## A search among crystals that contain zinc for a given maximum zone-centre phonon frequency without LO shift

We calculate the maximum zone-centre phonon frequency without LO shift of 12 crystals that contain zinc one after the other with r2SCAN in the unnamed code, until a value lies within 20.0 cm⁻¹ of 165.6 cm⁻¹. Known values of mean atomic mass for all candidates:

```
candidate     structure  mean atomic mass (u)
Zn2CdO3          P6_3mc                  48.5
ZnCu2SiS4        Pmn2_1                  43.6
ZnCu2SiSe2S2         C2                  55.3
Zn7CdS8            P3m1                  51.7
LaZnPt2          P4/mmm                 148.6
ZnAlSbTe            R3m                  85.4
MgZnSn2O6            R3                  42.3
ZnSnP2            P-4m2                  61.5
Mg2Zn2CdO5         Imm2                  37.2
ZnCdTe2            P3m1                 108.2
Mg2ZnHgO4          P4mm                  47.3
ZnCu2SiSeS3          Cm                  49.5
```

Earlier results show a trend for crystals that contain zinc. Those whose mean atomic mass is higher mostly have a lower maximum zone-centre phonon frequency without LO shift, and this guides the selection.

We start with ZnAlSbTe: 320.2 cm⁻¹.

To bring the value down, ZnCdTe2 is chosen for its higher mean atomic mass of 108.2 u. It yields 189.5 cm⁻¹.

Too high. Next is LaZnPt2, whose mean atomic mass is higher at 148.6 u. Result: 166.3 cm⁻¹.

This is the crystal the search was looking for.